The goal is a density of 7.639 g/cm³, within 0.200 g/cm³. There are 10 crystals of three elements to choose from, and each is calculated with PBE in VASP 6.6.1 only when needed. Known in advance is the mean atomic mass of each candidate, as listed here:

| candidate | mean atomic mass (u) |
|---|---|
| NiCu6Pt (Fm-3m) | 79 |
| Zr3RuN4 (I4/mmm) | 54 |
| Al2AsP (R3m) | 40 |
| Mg3B2S6 (Pnnm) | 26 |
| MgGeO3 (R-3) | 29 |
| ZrPdSi2 (Pmn2_1) | 63 |
| CuAg2Sn (Pmmn) | 99 |
| GeSnO4 (Pmmm) | 43 |
| MnZnS2 (P-3m1) | 46 |
| TiZnO3 (R3c) | 32 |

For crystals of three elements, the mean atomic mass and the density mostly rise together in earlier results, with a higher mean atomic mass going with a higher density. The choice below follows this.

The search begins with GeSnO4, whose density is 6.274 g/cm³. With the value below the target, Zr3RuN4 is chosen for its higher mean atomic mass of 54 u. It yields 7.658 g/cm³. The search among the candidates therefore ends with this crystal, whose result lies within the tolerance.